Searching crystals that contain zirconium for a target band gap

Here there are 11 crystals that contain zirconium, and the goal is the one whose band gap comes to 1.44 eV, within 0.10 eV. Each candidate is calculated separately with r2SCAN, using VASP. The crystal structures were relaxed beforehand with PBE, and these calculations start from those structures. Each candidate's mean atomic mass is already available, as listed here:

| candidate | mean atomic mass (u) |
|---|---|
| ZrTiSiSnO8 (P-1) | 34.5 |
| Zr3Hf2O10 (R-3m) | 52.7 |
| ZrHfGe2O8 (Pmmm) | 45.2 |
| Ca2ZrTiO6 (Pmm2) | 31.5 |
| Sc4ZrTi2O12 (R-3) | 29.4 |
| Zr3Hf2NbC3N3 (P31m) | 66.8 |
| Sr2ZrNbO6 (P4/mmm) | 45.5 |
| ZrSi5N8 (R-3m) | 24.6 |
| ZrHfNb2WN5 (Imm2) | 70.9 |
| ZrHf2MoO8 (P2) | 56.0 |
| ZrVSi (P4/nmm) | 56.8 |

Among earlier results for crystals that contain zirconium, those with a higher mean atomic mass mostly have a smaller band gap, so that is what guides the choice here. Beginning with ZrVSi, we get a band gap of 0.00 eV. Since that is too low, ZrHfGe2O8, with a lower mean atomic mass of 45.2 u, is next. Result: 1.46 eV. So this is the crystal we were looking for.